The mean nearest-neighbour distance of NiPd2PtSi4 (Pm) depends on the biaxial strain in the (010) plane, and SevenNet-0 runs in SevenNet are used to find where it reaches 2.4119 Å, within 0.0008 Å. The workflow accepts -2, -1, 0, +1 and +2 % as settings and no others.

At 0 %, the first run yields 2.4145 Å. The current value is too high. Since stretching a crystal usually moves its atoms apart, the next run uses -1 %, which gives 2.4104 Å. Between -1 % and 0 % the result passes the target of 2.4119 Å, but both values stay outside the tolerance and no further setting is available. The best result is 2.4104 Å, at -1 %. A straight line through the two results reaches the target at about -0.6 %.